**Selecting from crystals that contain germanium by minimum direct gap**

Calculations with mBEEF in VASP 6.6.1, done for one candidate at a time, are used to find which of 9 crystals that contain germanium has a minimum direct gap of 4.3 eV, within 0.1 eV. The mean atomic mass, already known, is listed for each candidate below.

| candidate | structure | mean atomic mass (u) |
|---|---|---|
| GeTe | R3m | 100 |
| SiGe3 | P-4m2 | 61 |
| GeO2 | P3_121 | 35 |
| BeAg2GeS4 | I-4 | 53 |
| Be2GeSnAs4 | I-4 | 64 |
| Si7Ge | R3m | 34 |
| TiGeO4 | I-4m2 | 31 |
| Ca2GeO4 | I4/mmm | 31 |
| SiGeO4 | I-4 | 27 |

For crystals that contain germanium, earlier results point to a trend: a higher mean atomic mass mostly comes with a smaller minimum direct gap. The choice of candidates follows it. The first candidate is SiGe3, with a minimum direct gap of 1.2 eV. Since the result is too low, the next candidate has a lower mean atomic mass. SiGeO4, with 27 u, gives 5.6 eV. Linear estimate from the last two results: a mean atomic mass of about 37 u. Nearest among those left is GeO2 with 35 u. Its result is 4.3 eV. This is the crystal that was looked for, and the search ends here.